Which of 12 crystals of the NiAs type has a lattice parameter a of 3.23 Å, to within 0.04 Å? To answer this, the lattice parameter a is calculated with r2SCAN+rVV10 in VASP for one candidate at a time.

The mean atomic mass of each candidate, already known, is listed in the following table.

<table>
<tr><th>candidate</th><th>mean atomic mass (u)</th></tr>
<tr><td>TiS</td><td>39.96</td></tr>
<tr><td>NiBi</td><td>133.84</td></tr>
<tr><td>PbTe</td><td>167.40</td></tr>
<tr><td>SiGe</td><td>50.36</td></tr>
<tr><td>SnSe</td><td>98.84</td></tr>
<tr><td>NiSe</td><td>68.83</td></tr>
<tr><td>PbS</td><td>119.63</td></tr>
<tr><td>ZrN</td><td>52.62</td></tr>
<tr><td>NiTe</td><td>93.15</td></tr>
<tr><td>NiAs</td><td>66.81</td></tr>
<tr><td>TcN</td><td>55.50</td></tr>
<tr><td>IrPb</td><td>199.71</td></tr>
</table>

Earlier results for crystals of the NiAs type show that those with a higher mean atomic mass mostly have a larger lattice parameter a, and this guides the choice of candidates.

The first calculation, for NiTe, gives a lattice parameter a of 3.98 Å. The result lies above the target. A candidate with a lower mean atomic mass is therefore selected, namely TiS, at 39.96 u, and its calculation yields 3.26 Å. This identifies the crystal sought, and the search concludes after two runs.